Selection of a crystal by mean nearest-neighbour distance from crystals of space group P3m1

Target: a mean nearest-neighbour distance of 2.903 Å, within 0.020 Å. Candidates: 8 crystals of space group P3m1. Method: PBE in GPAW 26.7.0, one candidate per run.

The candidates and their known mean atomic masses:

\begin{tabular}{lr}
\hline
candidate & mean atomic mass (u) \\
\hline
Li3LaBiP & 66.6 \\
BaZr2TiPb2O9 & 61.7 \\
Ta2Nb4C3N3 & 67.6 \\
Ti2CN & 30.4 \\
MgCd2SeS2 & 65.4 \\
Ta2NbVC2 & 88.3 \\
HgPb5Te3S3 & 143.0 \\
Si2Ge2SnC & 55.4 \\
\hline
\end{tabular}

Earlier results for crystals of space group P3m1 show that those with a higher mean atomic mass mostly have a larger mean nearest-neighbour distance. This guides the choice of candidates.

1. For Ti2CN, the first candidate, the mean nearest-neighbour distance is 2.133 Å.
2. The result falls short of the target. Next comes Ta2NbVC2, whose mean atomic mass is higher at 88.3 u. Result: 2.151 Å.
3. The value is too low. The candidate HgPb5Te3S3 has a higher mean atomic mass, 143.0 u, and its result is 2.890 Å.

This crystal is the one sought, and the search stops after three runs.